The task is to find the biaxial strain in the (010) plane at which AlIn3N4 (Cm) has a band gap of 0.51 eV, within 0.01 eV, using PW91 calculations in Quantum ESPRESSO 7.5. The structures themselves come from an earlier relaxation with r2SCAN. Here the choice is restricted: a run can be set up at -2.25, -1.5, -0.75 and 0 %, but nowhere else.

At −1.5 %, the starting point, the result is 0.59 eV.

That is too high, and one run does not show which way to go, so a second run is made at −0.75 %. It gives 0.51 eV. That is within the tolerance, so the search ends after two runs.